Runs with SevenNet-l3i5+D3(BJ) in SevenNet are used to find a crystal with a maximum zone-centre phonon frequency without LO shift of 520 cm⁻¹, within 20 cm⁻¹. There are 10 crystals that contain lead to choose from, and they are calculated one at a time.

The following table gives the volume per atom of each candidate. The values come from earlier calculations.

```
candidate   structure  volume per atom (Å³)
CdPb2I6          P3m1                  39.4
Ca2SnPbF8        P4mm                  15.5
LaTaPb2O6         R-3                  15.5
Na2PbO2    P2_12_12_1                  16.5
SrTi2PbO6        P4mm                  12.3
Ba2SnPbF8        P4mm                  17.8
ZrHfPb2O6        P4mm                  14.6
ZnPb2I6          P3m1                  37.5
TaAlPb2O6      P4/mmm                  12.4
NaLaPb2O6       I-42m                  14.6
```

The choice of candidates is guided by earlier results. For crystals that contain lead, those with a larger volume per atom mostly have a lower maximum zone-centre phonon frequency without LO shift.

The search starts with ZnPb2I6. The result is 142 cm⁻¹.

This is below the target. The next crystal is Ba2SnPbF8, whose volume per atom of 17.8 Å³ is smaller. It gives 433 cm⁻¹.

Too low a value calls for a smaller volume per atom. The next candidate is ZrHfPb2O6, at 14.6 Å³. The result is 772 cm⁻¹.

The last two results define a straight line. It reaches the target at a volume per atom of about 17.0 Å³. Na2PbO2 is nearest among those left, at 16.5 Å³, and it gives 528 cm⁻¹.

The tolerance is met. The search ends after four runs.